**B4SbAs3 (Cm): setting the mean nearest-neighbour distance by adjusting the biaxial strain in the (001) plane**

The aim was a mean nearest-neighbour distance of 2.0700 Å for B4SbAs3 (Cm), within 0.0020 Å, by adjusting the biaxial strain in the (001) plane. All runs were PBEsol calculations in VASP. We can run at -3, -2, -1 and 0 %, but not at anything in between or beyond those.

Starting at 0 %, I obtained 2.0824 Å. So far the value had come out too high. As stretching a crystal usually moves its atoms apart, the sensible next step was -2 %, and that run gave 2.0591 Å.

A linear estimate from the last two points puts the target at roughly -1.1 %, so the next run was at -1 %, the closest available setting, giving 2.0707 Å. That falls within the tolerance, so no further runs were needed.